Which thickness of a film with (11-20) faces puts the surface energy of InAlN2 (P3m1) at 1.674 J/m², within 0.010 J/m²? Calculations with PBEsol in Quantum ESPRESSO 7.5 settle it. Runs are only available at 5, 6.6, 8.3 and 9.9 Å.

A first run at 8.3 Å gives 1.517 J/m². Too low, but one run can't show which way to move. A second run at 9.9 Å: 1.482 J/m². Wrong way. Going to the other side, 6.6 Å gives 1.527 J/m². That moved the right way but too little. At 5 Å I get 1.675 J/m². This is within the tolerance, and the search is done.